Among 11 crystals that contain lead, one with a volume per atom of 33.2 Å³ is sought, within 0.8 Å³. The candidates are calculated one by one with PET-MAD-S 1.6 in UPET. Below is the mean atomic mass of each candidate, known before the search.

| candidate | structure | mean atomic mass (u) |
|---|---|---|
| BaAlPb | P-6m2 | 124 |
| Pb6TeS5 | P2/m | 128 |
| MgSnPb3S5 | I4mm | 92 |
| CdPbTeSe | P3m1 | 132 |
| InPb2SbO6 | P4/mmm | 75 |
| Ge5Pb4C | R3m | 120 |
| Ca2PbF6 | P-3m1 | 45 |
| In2Pb | antifluorite | 146 |
| MgPb4Se4S | I4mm | 120 |
| VGaPb2O6 | P4/mmm | 63 |
| CaAl4PbSe8 | P422 | 70 |

The choice of candidate relies on earlier results for crystals that contain lead. In those results, the volume per atom is mostly larger where the mean atomic mass is higher. First, VGaPb2O6 is calculated. It gives 11.7 Å³. The result is below the target. The next candidate should have a higher mean atomic mass. That is In2Pb, at 146 u, which gives 33.0 Å³. This matches the target of 33.2 Å³ within the tolerance. The search ends with this crystal.